# Search among crystals of space group P1 for a target band gap

A band gap of 4.75 eV, to within 0.20 eV, is the aim of a search among 17 crystals of space group P1. Candidates are calculated one at a time with r2SCAN in VASP. The crystal structures had been relaxed beforehand with PBEsol.

Each candidate is listed below with its mean atomic mass, known in advance.

```
candidate      mean atomic mass (u)
YScAl2N4                      30.48
ScInSiGeO7                    33.86
Pt2Te3Se                     141.99
Mg4Si2GeSnN8                  28.55
Ba4SiGe3O12                   49.36
HfSiGeO6                      41.69
YAl2Ga2InN6                   40.10
Al2GaInSbAs3                  73.13
Ba4Si3GeO12                   44.91
ZnGa2S4                       47.58
Rb2ZnCdH4I6O2                 71.63
MnReSb8                      121.52
K2Li8NbVO10                   19.89
Fe4Sb3AsS4                    65.99
GaIn3Te3S                    103.63
CdGeAsP                       72.73
Si20Ge2SnPb                   43.04
```

Earlier results for crystals of space group P1 show that a higher mean atomic mass mostly goes with a smaller band gap. This is used to guide the choice.

The search starts with HfSiGeO6, giving 5.15 eV. The result exceeds the target, and a candidate with a higher mean atomic mass is therefore chosen, namely Ba4SiGe3O12 (49.36 u). It yields 4.34 eV. A mean atomic mass of about 45.48 u is estimated for the target by a straight line through the last two points. Ba4Si3GeO12, with 44.91 u, comes nearest and yields 4.85 eV. This crystal is therefore the one sought, and the search is ended.